**Finding the biaxial strain in the (001) plane that gives GaAs (zinc blende) the band gap we want**

The question was at which biaxial strain in the (001) plane the band gap of GaAs (zinc blende) reaches 0.46 eV, within 0.02 eV. I answered it with PBEsol calculations in FLEUR MaX-R8.1. These calculations start from structures that had already been relaxed with r2SCAN. For the setting itself, the options are limited to -1.5, 0, +1.5 and +3 %.

The first run, at +3 %, gave 0.00 eV. After the first result came back too low at an end of the range, the search could only go one way. 0 % was next in line and returned 0.40 eV. Moving further in the same direction, to -1.5 %, gave 0.47 eV. With that, the target of 0.46 eV is met within the tolerance, and the search is done.